This section looks at the lattice parameter b of Sr2Zr2Se5O (Amm2). We look for the pressure where it equals 6.984 Å, within 0.010 Å. All runs use PBE in VASP. The runs are limited to 0, 1.5, 3 and 4.5 GPa.

The first result, at 0 GPa, is 7.211 Å. The result was too high, so the setting had to change. From physics, pressure usually shortens the lattice parameters. This points to 1.5 GPa, which gave 7.129 Å. We draw a straight line through the last two results. It meets the target at about 4.2 GPa. So we run at 4.5 GPa, the closest available setting, and get 6.987 Å. This is within the tolerance of the target, so the search ends.